At which biaxial strain in the (001) plane does the density of Ge2Sb2Te4Se (Cm) reach 5.64 g/cm³, within 0.01 g/cm³? We answer this with PET-OMat-S calculations in UPET. Only the settings -1.5, -0.75, 0, +0.75 and +1.5 % are available, so the search is limited to these values.

Run one is at −0.75 %. It gives 5.78 g/cm³.

So far the result is too high. We know that stretching a crystal usually lowers its density, so the next run uses +0.75 %. It gives 5.64 g/cm³. That is within the tolerance, and the search ends after two runs.